To settle which biaxial strain in the (0001) plane yields an in-plane stress of -4.29 GPa for MoSeS (P3m1), within 0.80 GPa, a series of PBE+D3(BJ) calculations was run in GPAW 26.7.0. Because runs can only be performed at -3, -1.5, +1.5 and +3 %, the question comes down to choosing among these settings.

A first calculation at +3 % yields 6.72 GPa. It is known that more stretching needs more tensile stress. Since the value found so far is too high, the search shifts accordingly to +1.5 %, where the result is 3.53 GPa. Fitting a straight line to the last two points puts the target near -2.2 %. At -1.5 %, the nearest setting available, the result is -3.98 GPa. This is within the tolerance of the target value, so no further runs are needed.